The question is at which pressure the mean nearest-neighbour distance of Mo2SiGe3 (Pm) reaches 2.5715 Å, within 0.0030 Å. We answer it with CHGNet 0.3.0 calculations in the chgnet package. For this question, the choice is limited to 0, 5, 10 and 15 GPa, since those are the only settings at which runs are possible.

Run 1 is at 0 GPa and yields 2.5937 Å. At this point the result is too high. It is known that pressure usually brings the atoms closer together. Following that, the next run uses 10 GPa, and the value there is 2.5480 Å. The last two runs suggest, by a straight line, a setting of about 4.9 GPa. At 5 GPa, the closest available, the result is 2.5700 Å. That result is close enough to the target, and the search ends.